The task is to find the share of In replaced by Al at which GaInAs2 (R3m) has a lattice parameter a of 4.10 Å, to within 0.01 Å. The calculations use MACE-MPA-0 in MACE. The available settings are 0, 25, 50, 75 and 100 %, and no others can be used for a run.

At 0 %, the starting point, the result is 4.23 Å. With the first run at one end of the range giving too high a value, the search can only continue toward the other end. The next step is 50 %, which yields 4.14 Å. The linear estimate from the two latest results is about 72 %. The closest setting to that is 75 %, which gives 4.10 Å. With this, we are within the tolerance of the target, and no further runs are needed.